Finding the biaxial strain in the (111) plane that gives CdS (zinc blende) its wanted maximum zone-centre phonon frequency without LO shift

The aim is to find the biaxial strain in the (111) plane at which CdS (zinc blende) attains a maximum zone-centre phonon frequency without LO shift of 234 cm⁻¹, to within 1 cm⁻¹. Calculations with PBE in VASP 6.6.1 provide the answer. Runs are available at -3, -1.5, 0, +1.5 and +3 % and at no other settings.

Starting at +3 %, we find 209 cm⁻¹. Because the opening run already sits at the end of the range and falls short of the target, the search can only continue in one direction. The next run uses 0 % and yields 218 cm⁻¹. We continue in the same direction to −1.5 %, since the last step did not go far enough. It gives 225 cm⁻¹. A linear estimate places the target at about −3.4 %. Taking the nearest available setting, −3 %, we obtain 234 cm⁻¹. This meets the target of 234 cm⁻¹ within the tolerance, so no further runs are needed.

The following table collects each run in turn, from first to last.

| strain (%) | max. phonon at Γ, no LO shift (cm⁻¹) |
|---|---|
| 3 | 209 |
| 0 | 218 |
| −1.5 | 225 |
| −3 | 234 |